Using rev-vdW-DF2 in Quantum ESPRESSO, we look for the biaxial strain in the (0001) plane that gives Sc2Ge3Te6 (R3m) a mean nearest-neighbour distance of 2.848 Å, within 0.002 Å. Calculations are available only at the following settings: -1, 0, +1 and +2 %.

A first calculation at 0 % yields 2.836 Å. The value so far is too low. Since stretching a crystal usually moves its atoms apart, the next setting lies on the side that corrects this, and it is +2 %. It gives 2.857 Å. By a linear estimate from the two latest runs the target lies at about +1.1 %, so the next run is made at +1 %, the nearest setting available. It gives 2.847 Å. This is close enough to the target, and no further run is needed.